### Finding the share of Ga replaced by Al that gives Ga4AsP3 (Amm2) the density we want

We want the share of Ga replaced by Al at which the density of Ga4AsP3 (Amm2) reaches 3.012 g/cm³, within 0.090 g/cm³, and we find it with LDA calculations in GPAW. The settings we can actually compute are 0, 25, 50, 75 and 100 %, and that is the full list.

We start at 25 % and get 4.068 g/cm³. We're above the target, but with a single run we can't tell which direction helps. So we run at 50 % and get 3.636 g/cm³. If we draw a straight line through the last two points, it reaches the target near 86 %. We run the closest available setting, 75 %, and get 3.205 g/cm³. That step goes the right way but not far enough, so we push on to 100 %, which gives 2.774 g/cm³. No setting does the job. The neighbours 75 % and 100 % bracket 3.012 g/cm³, but both miss the tolerance. Of the two, 75 % gets nearest, with 3.205 g/cm³. Interpolating linearly between them, we would hit 3.012 g/cm³ at about 86 %.